Here we look for the strain along [111] under uniaxial stress at which the density of MgInAg2 (Heusler) equals 7.671 g/cm³, within 0.010 g/cm³, based on PBE+D3 calculations in CP2K. Runs are available only at the following settings: -4.5, -3, -1.5 and 0 %.

At 0 %, the starting point, the result is 7.600 g/cm³. At this point the value is too low. We know that stretching a crystal usually lowers its density. Following that, the next choice is -3 %, and the result is 7.742 g/cm³. Drawing a straight line through the last two results puts the target near -1.5 %. The closest setting on offer is -1.5 %, and it gives 7.668 g/cm³. This is close enough to 7.671 g/cm³, so no further runs are needed.